My goal was a density of 5.03 g/cm³ for GaAlN2 (P-4m2), within 0.02 g/cm³, by adjusting the pressure. I did the calculations in Quantum ESPRESSO 7.5 at the LDA level. I can't choose the setting freely. The runs can be done at 0, 4, 8, 12 and 16 GPa and at no other values.

The first calculation was at 0 GPa. It came out at 4.85 g/cm³. The last result was too low, and since pressure raises the density, 8 GPa was the sensible next setting. That run gave 5.03 g/cm³. With 5.03 g/cm³ at 8 GPa, the target of 5.03 g/cm³ is met. Altogether that was two runs.